Sought: a crystal among 8 crystals that contain oxygen with a density of 4.0 g/cm³, to within 0.2 g/cm³. Calculations use SevenNet-l3i5 in SevenNet, one candidate after another. The known mean atomic masses of the candidates are listed below.

```
candidate    structure  mean atomic mass (u)
Lu3Al4InO12         R3                    47
Gd2O3            P-3m1                    72
SrSc2TiO6          R32                    32
Mg2ZnO3       P6_3/mmc                    27
Ba2HfTiO6         Pmm2                    60
SiSn3O8           P3m1                    43
Sr4NbAsO8         C2/m                    46
LuTa2InO8           P2                    65
```

For crystals that contain oxygen, earlier results show that the density is mostly higher when the mean atomic mass is higher, so the next candidate is chosen with that in mind.

The first calculation, for LuTa2InO8, gives 8.5 g/cm³. That lies above the target. Choosing a lower mean atomic mass leads to SrSc2TiO6, at 32 u, which gives 4.1 g/cm³. It is therefore the crystal that was sought, and no further candidates need checking.